This section determines the biaxial strain in the (001) plane at which Nb2SbAsO10 (Pm) has a volume per atom of 13.66 Å³, to within 0.05 Å³, using PBE calculations in VASP. I could run the calculations only at the following settings: 0, +1.2, +2.4 and +3.6 %.

A first run at +2.4 % resulted in 14.00 Å³. The last result was too high, and because stretching a crystal usually gives it more volume, the following run used +1.2 %. It returned 13.75 Å³. Since the value moved toward the target but fell short, I went further, to 0 %, and obtained 13.50 Å³. The search ended without a match. The target of 13.66 Å³ falls between the results for the neighbouring settings 0 % and +1.2 %, but both lie outside the tolerance. I report +1.2 % as the closest, at 13.75 Å³, and linear interpolation places the target near +0.8 %.